This search looks for a minimum direct gap of 0.833 eV, within 0.200 eV, among 12 crystals of space group C2/m. Each candidate is calculated in turn, using revTPSS in VASP 6.6.1. The crystal structures were relaxed with PBE before these calculations. Known mean atomic mass of each candidate:

<table>
<tr><th>candidate</th><th>mean atomic mass (u)</th></tr>
<tr><td>NaAuBr3</td><td>91.93</td></tr>
<tr><td>Al2O3</td><td>20.39</td></tr>
<tr><td>CsAuBr3</td><td>113.92</td></tr>
<tr><td>Ba2TaBiO6</td><td>76.06</td></tr>
<tr><td>NaAg4Br5</td><td>85.40</td></tr>
<tr><td>NaAg4I5</td><td>108.90</td></tr>
<tr><td>RbKLa2Se4</td><td>89.78</td></tr>
<tr><td>Tl2BiSbTe4</td><td>156.24</td></tr>
<tr><td>RbKLa2Te4</td><td>114.10</td></tr>
<tr><td>InCu7O4</td><td>51.97</td></tr>
<tr><td>Y2Si2O7</td><td>31.45</td></tr>
<tr><td>RbAuBr3</td><td>104.43</td></tr>
</table>

In earlier results for crystals of space group C2/m, the mean atomic mass and the minimum direct gap mostly move in opposite directions. A higher mean atomic mass points to a smaller minimum direct gap. This guides the search. The first candidate is Al2O3. Its minimum direct gap comes out as 4.758 eV. Too high. We pick a candidate with a higher mean atomic mass, CsAuBr3 (113.92 u). The result is 0.678 eV. This crystal is the match. The search took two runs.